**Finding the biaxial strain in the (110) plane that gives Cu (fcc) the wanted in-plane stress**

Goal: find the biaxial strain in the (110) plane at which Cu (fcc) has an in-plane stress of 6.24 GPa, give or take 0.70 GPa. Method: PBE in VASP. For this check, the available settings are -3, -1.5, +1.5 and +3 %, so the answer has to come from one of those.

First run at -1.5 %: -3.15 GPa. The value so far is too low. Since more stretching needs more tensile stress, the next run goes to +3 %, which gives 6.61 GPa. Close enough to the target of 6.24 GPa. Done after two runs.